**Screening crystals that contain gallium for a given band gap**

Among 9 crystals that contain gallium, one with a band gap of 1.14 eV, within 0.10 eV, is sought. Calculations use PBEsol+D3 in SIESTA 5.4.2, for one candidate at a time. The crystal structures had been relaxed with PBE before these calculations.

The table below gives the known mean atomic mass of each candidate.

```json
[
  {"candidate": "GaN", "structure": "P6_3/mmc", "mean atomic mass (u)": 41.87},
  {"candidate": "Sr6GaN5", "structure": "P6_3/mcm", "mean atomic mass (u)": 55.46},
  {"candidate": "GaSb", "structure": "zinc blende", "mean atomic mass (u)": 95.74},
  {"candidate": "MgGa2O4", "structure": "Imma", "mean atomic mass (u)": 32.54},
  {"candidate": "AlGa2InSb4", "structure": "Pmm2", "mean atomic mass (u)": 96.04},
  {"candidate": "AlGa5N6", "structure": "P31m", "mean atomic mass (u)": 38.30},
  {"candidate": "Al3Ga4InN8", "structure": "R-3m", "mean atomic mass (u)": 36.67},
  {"candidate": "MgGa2O4", "structure": "spinel", "mean atomic mass (u)": 32.54},
  {"candidate": "Al5GaN6", "structure": "Cm", "mean atomic mass (u)": 24.06}
]
```

Among crystals that contain gallium, earlier results link a higher mean atomic mass to a smaller band gap in most cases. This guides the search.

The search begins with MgGa2O4 (Imma), which gives a band gap of 2.29 eV.

Since the result is too high, Sr6GaN5 comes next. Its mean atomic mass of 55.46 u is higher. The calculation gives 0.54 eV.

From the last two results, a linear estimate gives a mean atomic mass of about 47.60 u. Among the remaining crystals, GaN is nearest, at 41.87 u. The calculation gives 1.13 eV.

With 1.13 eV, GaN meets the target. The search ends after three runs.